## Screening crystals of space group R3m that contain chlorine for a target band gap

Using the unnamed code with r2SCAN, I went through 10 crystals of space group R3m that contain chlorine one at a time to find one with a band gap of 1.024 eV, within 0.200 eV.

The table lists the volume per atom of each candidate, known from previous calculations.

| candidate | volume per atom (Å³) |
|---|---|
| K2BrClO6 | 16.6 |
| Cd2AsCl | 29.6 |
| CsClO3 | 19.6 |
| Cd2PCl | 28.0 |
| Cu3TeS3Cl | 20.0 |
| KClO3 | 16.2 |
| RbClO3 | 17.3 |
| Cd2SbCl | 33.3 |
| Au2BiCl | 27.6 |
| Au2PCl | 22.4 |

The choice leans on earlier results for crystals of space group R3m that contain chlorine, where a larger volume per atom has mostly meant a smaller band gap.

1. Au2BiCl goes first and comes out at 0.000 eV.
2. Too low. Going to a smaller volume per atom, I picked Au2PCl (22.4 Å³), which gives 0.000 eV.
3. That's too low, so next is a crystal with a smaller volume per atom: Cu3TeS3Cl, at 20.0 Å³. It gives 1.037 eV.

Done. Cu3TeS3Cl comes out at 1.037 eV, within range of 1.024 eV. That took three runs.